Control of the volume per atom of MnCuP (P4/nmm) by way of the strain along [100] under uniaxial stress

At which strain along [100] under uniaxial stress does the volume per atom of MnCuP (P4/nmm) reach 12.663 Å³, within 0.020 Å³? Calculations with PBE in VASP 6.6.1 are used to find out. Results can be obtained at -2.4, -1.2, 0, +1.2 and +2.4 %, but not at intermediate settings.

Starting at 0 %, the calculation returns 12.508 Å³. It is established that stretching a crystal usually gives it more volume. With the value so far too low, the search continues at +1.2 %. The result is 12.589 Å³. The last two runs, joined by a straight line, meet the target near +2.3 %. Of the available settings, +2.4 % is closest. It gives 12.675 Å³. With the target at 12.663 Å³, the result falls within the tolerance. The search therefore stops.

All runs are collected in the following table, in chronological order.

| strain (%) | volume per atom (Å³) |
|---|---|
| 0 | 12.508 |
| 1.2 | 12.589 |
| 2.4 | 12.675 |